# The strain along [100] under uniaxial stress at which AlGaIn4N6 (Cm) reaches a set volume per atom

The target is a volume per atom of 13.64 Å³ for AlGaIn4N6 (Cm), with a tolerance of 0.01 Å³. The setting varied is the strain along [100] under uniaxial stress. Each run uses PBEsol in Quantum ESPRESSO 7.5. Calculations are available only at -3.6, -2.4, -1.2 and 0 %.

The first run is at 0 %. It gives 13.70 Å³. A result that is too high calls for a change of setting. The change is chosen because stretching a crystal usually gives it more volume. −2.4 % is taken next. It yields 13.57 Å³.

The straight line through the last two points gives −1.1 %. The nearest possible setting is −1.2 %. There the value is 13.64 Å³. This value is close enough to the target. The search is complete.